This section looks for one among 11 crystals that contain bismuth with a formation energy of −0.6979 eV/atom, within 0.0600 eV/atom. Candidates are calculated one at a time with PBE in VASP.

The table lists each candidate with its mean atomic mass, which is already known.

| candidate | mean atomic mass (u) |
|---|---|
| KTaAlBiO6 (P4mm) | 55.20 |
| BiAsO4 (P-4m2) | 57.98 |
| Al2BiSb (P-4m2) | 96.18 |
| BaCr2Bi2O (P4/mmm) | 112.55 |
| GeBi2Te2Se2 (I-4m2) | 129.10 |
| Na2VBiO6 (R3) | 40.19 |
| Al2BiAs (P-4m2) | 84.47 |
| Rb4FeBi2 (P6_3/mmc) | 116.53 |
| Bi3Sb (Cm) | 187.17 |
| Ba4Zn2Bi2AsP (Cm) | 120.39 |
| TaBiSe4 (Cmmm) | 117.64 |

The choice is guided by earlier results. For crystals that contain bismuth, those with a higher mean atomic mass mostly show a higher formation energy. The first calculation is for Na2VBiO6. Its formation energy is −1.5763 eV/atom. This falls short of the target. The next crystal, Al2BiAs, has a higher mean atomic mass of 84.47 u. Its result is −0.1527 eV/atom. By a linear estimate, the target needs a mean atomic mass of about 67.51 u. Among the remaining crystals, BiAsO4 is closest (57.98 u). It gives −0.7206 eV/atom. This crystal is the one sought. The search took three runs.